Na2CdSnSe4 (C2/m): solving for the biaxial strain in the (010) plane that yields a given mean nearest-neighbour distance

The question here is at which biaxial strain in the (010) plane the mean nearest-neighbour distance of Na2CdSnSe4 (C2/m) reaches 2.7588 Å, within 0.0010 Å. We answer it with PBEsol calculations in GPAW 26.7.0. You can choose from -2.25, -1.5, -0.75 and 0 %. Other settings cannot be run.

We start at -2.25 % and get 2.7474 Å. Running -1.5 % next gives 2.7591 Å. This setting was chosen because the value was too low and stretching a crystal usually moves its atoms apart. The result falls within the tolerance, which completes the search.